The question is which of 11 crystals that contain copper has a density of 15.8 g/cm³, within 0.2 g/cm³. The density is calculated with r2SCAN in the unnamed plane-wave code, one candidate at a time.

Here are the candidates with their mean atomic mass, which is known beforehand.

| candidate | structure | mean atomic mass (u) |
|---|---|---|
| Cu2SiTe3 | Imm2 | 89.66 |
| ErYCu2 | Heusler | 95.81 |
| BaCuAgO2 | C2/c | 68.15 |
| AlNi2Cu | P4/mmm | 51.98 |
| ZnCu2PbS4 | I-4 | 65.99 |
| SrCu3O4 | Cmmm | 42.78 |
| Y3CuN | Pm-3m | 68.85 |
| CuPt | I4_1/amd | 129.31 |
| Ni2CuSn | Amm2 | 74.91 |
| MgCuO3 | R-3 | 27.17 |
| Al2CuAsTe2 | I-4m2 | 74.61 |

Among crystals that contain copper, a higher mean atomic mass has mostly gone together with a higher density in earlier results, and we can use that to pick candidates. The calculation for ZnCu2PbS4, the first candidate, gives 5.3 g/cm³. That is too low, so the next candidate should have a higher mean atomic mass: CuPt, with 129.31 u. It gives 15.8 g/cm³. So this crystal is the one, found after two runs.